Question: at which pressure does the density of LaYAl2O6 (I-42m) reach 6.050 g/cm³, within 0.006 g/cm³? Calculations with PBEsol in Quantum ESPRESSO 7.5 answer it. Runs are possible only at 0, 1.5, 3 and 4.5 GPa.

We start at 0 GPa and get 6.005 g/cm³. The value so far is too low. Since pressure raises the density, the next run uses 3 GPa. It gives 6.090 g/cm³. A straight line through the last two runs reaches the target near 1.6 GPa. The nearest available setting is 1.5 GPa, which gives 6.048 g/cm³. The value falls within the tolerance. No further run is needed.